# On the pressure required for a specified change in volume per atom in Rb (bcc)

For Rb (bcc), the pressure is to be found at which the change in volume per atom equals -37.35 % within 1.00 %. To this end, a series of calculations is performed in VASP with AM05. Runs were possible at 1.5, 3, 4.5 and 6 GPa only, and the discussion below is confined to these settings.

As a starting point, the calculation at 4.5 GPa gives -44.25 %. Because the value is too low and one run does not show which way to move, a second setting, 6 GPa, is tried. The result there is -49.10 %. Linear estimation from the two latest runs suggests a setting of about 2.4 GPa. The nearest available choice, 3 GPa, is calculated next and yields -37.56 %. The result agrees with the target of -37.35 % to within the tolerance, so no further runs are required.